So here's the problem: of 15 crystals that contain tin, which one has a maximum atomic spin moment of 2.96 μB, to within 0.20 μB? We'll compute the maximum atomic spin moment one candidate at a time, with PBE+U in VASP.

So before starting, here is the volume per atom of each candidate, as found in earlier calculations.

| candidate | volume per atom (Å³) |
|---|---|
| Eu5Al5Sn (P-6m2) | 27.72 |
| YCrSnO5 (P-1) | 15.42 |
| GdOs4Sn6 (I-42m) | 21.85 |
| EuNi2Sn3Pb (Pnma) | 22.12 |
| EuPtSn (Pnma) | 24.40 |
| GdIr4Sn6 (I-42m) | 22.04 |
| NaMnSn2F11 (C2/m) | 14.93 |
| VCoSnO4 (Imma) | 12.51 |
| Eu5AgSn3 (P6_3/mcm) | 33.74 |
| K3MnSn2O7 (C2/c) | 19.65 |
| Cr2SnO4 (Ama2) | 16.79 |
| Eu3Ag8Sn3 (Pnnm) | 24.07 |
| Rb2MnSnO3 (Pnma) | 24.46 |
| Li8Eu7Sn10 (Cmmm) | 27.12 |
| CrCo4SnO8 (Imm2) | 11.24 |

The choice is guided by earlier results for crystals that contain tin, in which a larger volume per atom mostly came with a larger maximum atomic spin moment. We start with Eu5Al5Sn, and its maximum atomic spin moment comes out at 6.76 μB. Too high. We go to a smaller volume per atom and take YCrSnO5, whose volume per atom is 15.42 Å³. That gives 1.12 μB. Fitting a straight line through the last two results gives a volume per atom near 19.43 Å³. We pick K3MnSn2O7, at 19.65 Å³, the nearest one left, and get 3.79 μB. The linear estimate says a volume per atom of about 18.34 Å³. The best match left is Cr2SnO4, with 16.79 Å³, and it comes out at 2.98 μB. This result falls within the tolerance, which makes this crystal the one being looked for.